### Crystals that contain nitrogen with a prescribed effective hole mass

Which of the 9 crystals that contain nitrogen has an effective hole mass of 0.42 mₑ, within 0.01 mₑ, is found by calculating candidates in turn with HSE06 in VASP. The structures used here are those relaxed with r2SCAN. Earlier calculations give the band gap for each candidate, as listed below.

| candidate | band gap (eV) |
|---|---|
| ScIn2N3 (Immm) | 1.810 |
| ScGa5N6 (P3m1) | 3.301 |
| Si2GeSn3N8 (Cm) | 2.402 |
| B2PN (Pmc2_1) | 1.864 |
| YSc2In2N5 (R3m) | 2.260 |
| Al2PN (Pmc2_1) | 1.392 |
| ScIn5N6 (P3m1) | 1.217 |
| Y2ScN3 (Immm) | 1.043 |
| Mg2TaN3 (C2/m) | 2.123 |

Among crystals that contain nitrogen, a larger band gap has mostly gone with a larger effective hole mass in earlier results. The search uses this as a guide.

1. First candidate: B2PN, with 0.33 mₑ.
2. Too low, so a larger band gap is chosen: YSc2In2N5, at 2.260 eV. Result: 0.41 mₑ.

This crystal meets the target 0.42 mₑ within the tolerance, so it is the one sought. The search ends after two runs.